The question for this part of the work was at what biaxial strain in the (001) plane the mean nearest-neighbour distance of SrCa2F6 (I4/mmm) comes to 2.444 Å, within 0.003 Å. We answered it with PBE calculations in the unnamed plane-wave code. Our runs are restricted to -2, -1, 0, +1 and +2 %, which means any answer must come from among these points.

Our starting point was -1 %, where the calculation gave 2.408 Å. The value obtained so far was too low, and since stretching a crystal usually moves its atoms apart, the search moved to 0 %, which gave 2.420 Å. A straight line through the last two runs reaches the target at about +2.0 %. The nearest available setting is +2 %, and the run there gave 2.446 Å. This lies within the tolerance, so the search ended here after three runs.